The target was a minimum direct gap of 1.51 eV, within 0.05 eV, and the candidates were 12 crystals that contain selenium. I calculated them one at a time with r2SCAN in GPAW 26.7.0.

I started from the formation energy values that earlier calculations had produced for the candidates:

```
candidate            formation energy (eV/atom)
NaInSe2 (R-3m)                            -1.01
Pb8Se5S3 (P2/m)                           -0.67
Pb4TeSeS2 (I-4m2)                         -0.59
Mg2Cd2Te2SeS (Pmm2)                       -0.96
Mg2Pb2Te3Se (Fmm2)                        -0.69
GeSnTeSe (R3m)                            -0.21
Mg8TeSe3S4 (P3m1)                         -1.49
Ge2Sb2Te4Se (Cm)                          -0.06
Pb4SeS3 (C2/m)                            -0.68
GeSnSeS3 (Ima2)                           -0.35
Ge6Te3Se2S (C2/m)                         -0.06
Zn2GaAgSe4 (I-42m)                        -0.69
```

For crystals that contain selenium, a higher formation energy had mostly gone with a smaller minimum direct gap in earlier results. I chose candidates with that in mind.

1. The first candidate was Ge6Te3Se2S, and its minimum direct gap came out as 0.31 eV.
2. That was too low, so I took a crystal with a lower formation energy next: Mg2Cd2Te2SeS, with a formation energy of -0.96 eV/atom. It gave 1.64 eV.
3. Since the value was too high, I went for Mg2Pb2Te3Se, with a higher formation energy of -0.69 eV/atom. It came out at 1.49 eV.

Since that was close enough to 1.51 eV, this crystal was the one sought.